Searching among crystals of space group P-3m1 for a crystal with a prescribed formation energy

Which of 11 crystals of space group P-3m1 has a formation energy of -0.548 eV/atom, to within 0.030 eV/atom? To answer this, the formation energy is calculated candidate by candidate with PBEsol, using CP2K. To guide the search, we use the mean atomic mass, which is known for each candidate and is shown below.

| candidate | mean atomic mass (u) |
|---|---|
| Al3NiRu2 | 57 |
| Au3Bi2 | 202 |
| SnPb3C2 | 127 |
| Mn2ZnHgSb4 | 108 |
| BaSr2Ti3O9 | 40 |
| Lu2MgC2 | 80 |
| Co2PdSi6 | 44 |
| Hg3Bi2 | 204 |
| V2Ge2Te5 | 98 |
| Sc2Ge2Te5 | 97 |
| WMoN2 | 77 |

Among crystals of space group P-3m1, a higher mean atomic mass has in earlier results mostly gone together with a higher formation energy. The search uses this to decide which candidate to try.

The calculation for Lu2MgC2, the first candidate, yields -0.043 eV/atom.

This is too high, so the next candidate should have a lower mean atomic mass. We choose Al3NiRu2, whose mean atomic mass is 57 u, and obtain -0.676 eV/atom.

From the last two results on a straight line, the target lies at about 62 u in mean atomic mass. The run on WMoN2 (77 u) gives -0.552 eV/atom.

With this value inside the tolerance, the crystal sought has been found, and the search ends after three runs.